Tuning the bulk modulus of ZnO (zinc blende) by share of Zn replaced by Mg

The aim is to find the share of Zn replaced by Mg that gives ZnO (zinc blende) a bulk modulus of 116 GPa, to within 1 GPa. Runs with PBE in VASP settle the question. Runs are available only at the following settings: 0, 25, 50, 75 and 100 %.

At 25 %, the starting point, the result is 126 GPa. Since the result lies above the target and one run says nothing about the trend, a second run is made at 0 %. It yields 130 GPa. The step went in the wrong direction, so the search turns around to 75 %, which gives 119 GPa. Drawing a straight line through the last two results puts the target near 95 %. The closest setting on offer is 100 %, and it gives 116 GPa. That is within the tolerance, so the search ends here.